Data on Bi2SeO2 (I4/mmm): strain along [001] under uniaxial stress and the resulting band gap

The aim is to find the strain along [001] under uniaxial stress at which the band gap of Bi2SeO2 (I4/mmm) reaches 1.142 eV, to within 0.020 eV. The band gap is calculated with mBJ in VASP 6.6.1. The geometries were taken from an earlier relaxation with PBEsol. Calculations are available only at the following settings: -4.5, -3, -1.5 and 0 %.

A first calculation at 0 % gives 1.205 eV. The first run was made at a setting at one end of the range, and its value was too high, so only settings on one side remain. The next run therefore uses -3 %, which gives 1.038 eV. A linear estimate based on the last two runs gives about -1.1 %. Taking the nearest available setting, -1.5 %, the result is 1.147 eV. As this falls within the tolerance, the search is complete.

The following table gives each of these runs in turn, in the order in which they were carried out.

```
strain (%)  band gap (eV)
0                   1.205
-3                  1.038
-1.5                1.147
```